Share of Br replaced by I and the density of GaCuBr4 (C2/m)

For GaCuBr4 (C2/m), which share of Br replaced by I gives a density of 5.343 g/cm³, within 0.060 g/cm³? Each run is a PBE+D3(BJ) calculation in VASP. The set of possible settings is fixed. It consists of 0, 25, 50, 75 and 100 %.

Start at 75 %. Result: 5.582 g/cm³.

The result exceeds the target. To find the direction, a second run is made at 100 %. Result: 5.805 g/cm³.

By a linear estimate the target lies near 48 %. The nearest setting available is 50 %. Result: 5.474 g/cm³.

From the last two runs, a straight line puts the target at about 30 %. At 25 % the value is 5.181 g/cm³.

Neighbouring settings 25 % and 50 % bracket the target 5.343 g/cm³. Both results miss the tolerance. So no available setting works. The nearest result belongs to 50 %: 5.474 g/cm³. Interpolating linearly gives about 39 %.